Using SevenNet with SevenNet-l3i5, I searched for the pressure at which the volume per atom of Ta2NbSi6 (C222) comes to 14.34 Å³, within 0.03 Å³. For this check, the available settings are 0, 2.5, 5 and 7.5 GPa, so the answer has to come from one of those.

The first calculation, at 7.5 GPa, gives 14.17 Å³. Pressure lowers the volume per atom. Given that the value is too low, 2.5 GPa is the sensible next setting, and it gives 14.52 Å³. The last two runs, joined by a straight line, hit the target at roughly 5.1 GPa. 5 GPa is the nearest setting I can use, and it gives 14.34 Å³. Good enough. The search ends here, after three runs in total.